Among 12 crystals of the Cu3Au type, one is sought whose elastic constant C44 equals 38 GPa within 7 GPa. The candidates are calculated one after the other with r2SCAN in VASP.

The volume per atom of each candidate is known from earlier calculations and is listed below.

\begin{tabular}{lr}
\hline
candidate & volume per atom (Å³) \\
\hline
TaAg3 & 17.643 \\
Pd3Ru & 14.563 \\
FeNi3 & 10.840 \\
FeCo3 & 11.055 \\
TaCd3 & 19.377 \\
YGa3 & 19.155 \\
HfAl3 & 16.719 \\
NbIr3 & 14.878 \\
CeSn3 & 25.846 \\
La3Pb & 32.833 \\
MnAg3 & 17.120 \\
ZrIr3 & 15.527 \\
\hline
\end{tabular}

Among crystals of the Cu3Au type, the elastic constant C44 has in earlier results mostly fallen as the volume per atom rises, and the search is guided accordingly.

For HfAl3, the first candidate, the calculation gives 82 GPa. The value is too high. Taking YGa3 next, whose volume per atom is 19.155 Å³ and thus larger, gives 41 GPa. As this agrees with the target value of 38 GPa within the tolerance, this crystal is the one sought.